Target: a bulk modulus of 76.5 GPa, give or take 4.0 GPa. Candidates: 12 crystals that contain gallium. Method: r2SCAN+D4 in VASP, one crystal per run. For every candidate, the mean nearest-neighbour distance is available from earlier calculations. They are listed below.

\begin{tabular}{lrr}
\hline
candidate & structure & mean nearest-neighbour distance (Å) \\
\hline
GaInAg2O4 & P2/m & 2.04 \\
Ga2Au & antifluorite & 2.63 \\
Ga2AsN & P-4m2 & 2.13 \\
GaSb & zinc blende & 2.64 \\
GaS & R-3m & 2.33 \\
GaBi & zinc blende & 2.74 \\
GaAs & zinc blende & 2.44 \\
GaAlSb2 & P3m1 & 2.65 \\
GaS & rock salt & 2.60 \\
AlGaIn2As4 & Pmm2 & 2.51 \\
GaAlAs2 & P3m1 & 2.44 \\
GaInCu2O4 & P2/m & 1.90 \\
\hline
\end{tabular}

For crystals that contain gallium, earlier results point one way: a larger mean nearest-neighbour distance mostly comes with a lower bulk modulus. The choice of candidate follows this.

The first crystal calculated is AlGaIn2As4. Result: 68.0 GPa. The value falls short. A smaller mean nearest-neighbour distance should help, so GaAs, at 2.44 Å. It gives 75.3 GPa. That matches the target of 76.5 GPa, so this crystal is the one, found after two runs.